Among 11 crystals of space group C2/m, one with a band gap of 3.653 eV within 0.060 eV is searched for. Each candidate is calculated in turn with LDA using GPAW.

From previous calculations, the mean nearest-neighbour distance is available for each candidate. These values are given below.

```
candidate  mean nearest-neighbour distance (Å)
WAs2                                     2.523
Hf2SiGeO8                                1.861
GaS                                      2.331
SiGe                                     2.361
NbMo7                                    2.695
Mn3Cd2O8                                 1.904
SiSn                                     2.455
TaMo7                                    2.693
TiMo7                                    2.671
RbYAl8                                   2.713
Sc2Ti2O7                                 1.855
```

Earlier results for crystals of space group C2/m show that those with a larger mean nearest-neighbour distance mostly have a smaller band gap. This is used to guide the choice of candidates.

For TiMo7, the first candidate, the band gap comes out as 0.000 eV. Too low. A smaller mean nearest-neighbour distance is chosen next, that of Sc2Ti2O7 (1.855 Å), which yields 3.674 eV. This matches 3.653 eV within the tolerance, so the search is concluded with this crystal.